At what biaxial strain in the (0001) plane does the strain normal to the plane of SiGe3O8 (R-3) reach -1.9 %, within 0.2 %? Calculations with rigid-ion Morse in LAMMPS 22 Jul 2025 answer this. Only a limited set of settings is available. It consists of -2.4, -1.2, +1.2 and +2.4 %.

First try: -1.2 %. This gives 1.1 %. We know that a crystal that is stretched in a plane usually gets thinner across it. The current value is too high. This points to +1.2 % as the next setting. The result is -1.0 %. A straight line through the last two runs reaches the target near +2.2 %. The closest available setting is +2.4 %. It gives -2.0 %. The result matches -1.9 % within the tolerance. We stop here.